At what shear strain between [110] and [001] does the band gap of Ti4PdPt3Sn4 (P-43m) reach 0.600 eV, within 0.010 eV? Calculations with PBEsol in VASP answer this question. Only the settings 0, +2.25, +4.5 and +6.75 % can be computed.

A first calculation at +2.25 % gives 0.680 eV. The result lies above the target. A single run cannot reveal the trend, so the next run is at 0 %. The value there is 0.755 eV. A straight line through the last two runs reaches the target at about +4.7 %. The nearest available setting is +4.5 %, and it gives 0.600 eV. The result falls within the tolerance around the target. The search is complete after three runs.